### ZnGeN2 (P3m1): the biaxial strain in the (0001) plane required for a given density

For ZnGeN2 (P3m1), the biaxial strain in the (0001) plane was sought at which the density equals 5.509 g/cm³, within 0.010 g/cm³. The answer was obtained from LAK calculations in VASP 6.6.1. Only 0, +0.75, +1.5 and +2.25 % are available as settings for these runs.

First, a run at +1.5 % was made, giving 5.566 g/cm³. It is known that stretching a crystal usually lowers its density. With the current value too high, the search was therefore moved to +2.25 %, where 5.504 g/cm³ was found. The tolerance is met by this value, so the search was concluded. Exactly 5.509 g/cm³ would be obtained at about +2.190 %, as estimated by interpolation between the runs.